The question was what pressure brings the longitudinal speed of sound of NbC (rock salt) to 8.91 km/s, give or take 0.01 km/s. I searched for the answer with PBEsol in VASP. Any run I do has to be at one of 0, 2.5, 5 and 7.5 GPa, as no other settings are possible.

My first run, at 7.5 GPa, gave 8.99 km/s. The value from my first run was too high, and that run had used the last setting available in that direction. That left one side only, so I tried 2.5 GPa and got 8.83 km/s. The last two runs, joined by a straight line, point to about 5.0 GPa. I went with 5 GPa, the closest I could do, which gave 8.91 km/s. Close enough to the target, so I stopped here.

Below are all the runs I just described, in the order I made them.

```
pressure (GPa)  longitudinal speed of sound (km/s)
7.5                                           8.99
2.5                                           8.83
5                                             8.91
```